The task is to find which of 13 crystals that contain cobalt has a Debye temperature of 350.5 K, to within 10.0 K. We work through the candidates one by one. The calculations use PET-OMat-S in UPET.

Below is the known mean atomic mass for each candidate.

\begin{tabular}{lr}
\hline
candidate & mean atomic mass (u) \\
\hline
Mn2Fe9Co (P-6m2) & 56 \\
FeCo6Pt7 (C2/m) & 127 \\
Co2NiMo2 (I4/mmm) & 74 \\
Ti3Co2Pt2Si (Pm) & 85 \\
MnCoC2O6 (R-3) & 23 \\
NbCoNiIr (Pmmm) & 101 \\
Fe2Co7Pt (P3m1) & 72 \\
ScCo (CsCl type) & 52 \\
ZnCr4CoO8 (F-43m) & 33 \\
TiCoPt3Si10 (R3m) & 65 \\
CoMoSi (half-Heusler) & 61 \\
Ti4Co7Si3Ge3 (R3m) & 53 \\
Ta8Co3Ni (P422) & 140 \\
\hline
\end{tabular}

Among crystals that contain cobalt, a higher mean atomic mass mostly goes with a lower Debye temperature. This is known from earlier results. It guided my choice.

For ZnCr4CoO8, the first candidate, we get 603.4 K.

The result is above the target. The next candidate should have a higher mean atomic mass. We choose NbCoNiIr, at 101 u. It gives 442.6 K.

The last two results give a linear estimate of about 140 u for the mean atomic mass. Among those left, Ta8Co3Ni is nearest, at 140 u. It gives 286.5 K.

Fitting a straight line to the last two results, we expect the target at a mean atomic mass of about 124 u. The best match left is FeCo6Pt7, with 127 u. This gives 345.5 K.

This result is within the tolerance, so the search is over. This is the crystal we wanted.